There are 8 crystals that contain hydrogen to choose from. We look for one with a band gap of 4.861 eV, within 0.080 eV, calculating one candidate at a time with PBE+D3(BJ) in VASP. For each candidate, the volume per atom is already known from previous calculations. The table below shows these values.

```
candidate	structure	volume per atom (Å³)
ScH3O3	P2_1/c	9.01
AlH3O3	P2_1/c	7.20
GaH3O3	P2_1/c	7.87
InH3O3	P2_1/c	9.56
CdPtH6	R-3m	10.68
InAgH4O4	P2/m	10.18
BeCdH2F2	Cmmm	11.98
NaLiH8C6N6O8	P1	9.50
```

Among crystals that contain hydrogen, a larger volume per atom has in earlier results mostly gone together with a smaller band gap. The search draws on this tendency. Starting with NaLiH8C6N6O8, we obtain 4.578 eV. This is too low, so a crystal with a smaller volume per atom comes next. It is ScH3O3, with a volume per atom of 9.01 Å³, and it gives 4.906 eV. The result falls within the tolerance around the target. This crystal is therefore the one looked for, found after two runs.